Our task is to find the volume per atom that brings the pressure of Zn (bcc) to 6.6 GPa, within 0.2 GPa. Each trial is a calculation with BLYP, run in the unnamed code. Not every setting can be computed. The runs are limited to 15.301, 15.451, 18.778 and 19.473 Å³.

Our first run is at 19.473 Å³. It yields -2.4 GPa. Here the result is too low. Since a smaller volume means a higher pressure, we can tell where to look rather than guess. The next run uses 15.451 Å³, and it yields 6.0 GPa. From the last two points, a straight line predicts the target at roughly 15.16 Å³. At 15.301 Å³, the nearest available setting, we get 6.6 GPa. This meets the target of 6.6 GPa within the tolerance. The search took three runs.